**Which of the selenium-doped crystals has the wanted maximum gap near the Fermi level**

This record follows a search through 14 selenium-doped crystals for a maximum gap near the Fermi level of 3.0 eV, within 0.1 eV. Each candidate is calculated in turn with r2SCAN+D4, using the unnamed plane-wave code. The change in volume per atom of each candidate is known from earlier calculations and is listed below.

```
candidate    crystal structure                      defect  change in volume (%)
Al2In2SbAs3               Pmm2  Se-doped, cell of 32 atoms                  0.87
Ag3AsS4                 Pmn2_1  Se-doped, cell of 32 atoms                  0.72
LaCuO2                    R-3m  Se-doped, cell of 32 atoms                  3.80
ZnO                  rock salt  Se-doped, cell of 54 atoms                  3.35
InGaZnO4                   R3m  Se-doped, cell of 28 atoms                  0.68
CuInS2                   I-42d  Se-doped, cell of 32 atoms                  2.49
In2S3                     R-3c  Se-doped, cell of 40 atoms                  0.71
CaCu2S2                  P-3m1  Se-doped, cell of 45 atoms                  0.77
ZnAl2O4                 spinel  Se-doped, cell of 28 atoms                  5.99
Zn2In2S5                   R3m  Se-doped, cell of 36 atoms                  0.64
In3AsP2                   P3m1  Se-doped, cell of 24 atoms                  2.31
Mg2SiO4                 spinel  Se-doped, cell of 28 atoms                  8.07
Ga3AsP2                     Cm  Se-doped, cell of 36 atoms                  0.43
Ca2Ga2O5                  Ima2  Se-doped, cell of 36 atoms                  9.02
```

Among selenium-doped crystals, a larger change in volume per atom has mostly gone with a larger maximum gap near the Fermi level in earlier results. We use this to pick the next candidate.

For the first candidate, Se-doped Ag3AsS4, the maximum gap near the Fermi level comes out as 0.9 eV. Too low. Moving to a larger change in volume per atom, the search takes Se-doped Mg2SiO4, at 8.07 %, which returns 3.0 eV. This crystal is the one the search was for. It took two runs to find it.